PET-OMat-S+D3(BJ) calculations in UPET are used to find the biaxial strain in the (11-20) plane that gives Al2AsP (P3m1) an in-plane stress of -2.137 GPa. A result within 0.400 GPa counts as a match. Runs are available only at -2.4, -1.2, +1.2 and +2.4 %.

The first run, at -2.4 %, gives -3.599 GPa. The value so far is too low. It is known that more stretching needs more tensile stress. The next setting is therefore +1.2 %. It gives 1.914 GPa. The next setting comes from a straight line through the last two runs, which gives about -1.4 %. The nearest available choice is -1.2 %. The run there gives -1.871 GPa. The search ends here, after three runs. The result is within the tolerance.